Using SevenNet-l3i5+D3(BJ) in SevenNet, we calculate the Young's modulus of 14 crystals that contain gallium one by one until a value of 158.8 GPa, within 10.0 GPa, is found.

Earlier calculations provide the volume per atom of each candidate, listed as follows.

```
candidate,structure,volume per atom (Å³)
GaAlN2,P3m1,10.936
Ga3SeS2,C2/m,22.575
Mg2Ga2O5,P2_1/m,12.019
Al2GaBi3,Imm2,32.415
GaIn4BN6,P3,13.019
Ga2InCuO4,P-6m2,11.998
Ga3SbO6,R3,11.028
Sc2GaInO6,R3,11.598
GaInSe2,Pm,27.014
GaInSe2,P6_3mc,26.975
AlGaO3,R32,9.218
AlGa2InO6,Cm,11.337
AlGa2N3,Immm,9.096
Li2Ga2SeS3,C2,20.166
```

Among crystals that contain gallium, a larger volume per atom mostly goes with a lower Young's modulus, according to earlier results. The search uses this trend. The calculation begins with Mg2Ga2O5 and yields 123.4 GPa. This is below the target, so a crystal with a smaller volume per atom is next: AlGa2N3, with 9.096 Å³. It gives 291.0 GPa. The linear estimate from the last two results places the target near a volume per atom of 11.402 Å³. The closest remaining candidate is AlGa2InO6, at 11.337 Å³, which yields 107.2 GPa. Drawing a straight line through the last two points gives a volume per atom of about 10.708 Å³ for the target. GaAlN2, with 10.936 Å³, is the nearest of those left and gives 263.9 GPa. This is above the target, so a crystal with a larger volume per atom is next: Ga3SbO6, with 11.028 Å³. It gives 160.9 GPa. This matches the target of 158.8 GPa, so the search ends with this crystal.